This protocol describes a search through 11 crystals of four elements for a maximum zone-centre phonon frequency without LO shift of 754.62 cm⁻¹, within 20.00 cm⁻¹. The candidates are calculated one by one with MACE at the MACE-MPA-0+D3(BJ) level.

The table below lists the bulk modulus of each candidate, known from earlier calculations.

```
candidate             bulk modulus (GPa)
ZrTiPb2O6 (Cm)                     110.5
KScHf2O6 (Amm2)                    140.5
BiSb3Te4Se2 (Cm)                    33.8
ZrHf2Se4S2 (Cm)                     35.8
Mg2TiSiO6 (Cm)                     164.8
ZnSnSbP (I2_12_12_1)                62.7
Zn3Be2HgS6 (P3m1)                   79.6
AlGaP2Se8 (C2)                      27.6
CsLiNb2O6 (R3)                      49.1
Ba2YNbO6 (P4/mmm)                  131.9
Ga8Te3Se3S2 (P3m1)                  32.9
```

Previous results for crystals of four elements suggest a rule we can use here: a higher bulk modulus mostly comes with a higher maximum zone-centre phonon frequency without LO shift. We pick candidates accordingly.

We start with BiSb3Te4Se2 and obtain a maximum zone-centre phonon frequency without LO shift of 178.65 cm⁻¹. Since we are below the target, we move to a higher bulk modulus. KScHf2O6, at 140.5 GPa, gives 802.06 cm⁻¹. Joining the two latest results by a straight line, we expect the target near a bulk modulus of 132.4 GPa. We take Ba2YNbO6, whose bulk modulus of 131.9 GPa is nearest, and obtain 766.33 cm⁻¹. Hence this crystal is the one we set out to find, and the search ends.